The target is a mean nearest-neighbour distance of 2.8075 Å for K4ZnP2 (R-3m). A deviation of up to 0.0006 Å is acceptable. We change the shear strain between [0001] and [1-100] and calculate with MACE-MPA-0 in MACE. Keep in mind that only a few settings are available. They are 0, +1.5, +3 and +4.5 %.

We begin at 0 %. The first run gives 2.8194 Å. The first run sat at one end of the range of settings, and its result came out too high. That leaves settings on one side only. The next run, at +1.5 %, gives 2.8151 Å. A linear estimate from the last two runs points to about +4.2 %. We cannot use that exact value. The closest setting is +4.5 %, and it gives 2.8079 Å. We have hit the target within the tolerance. The search is over.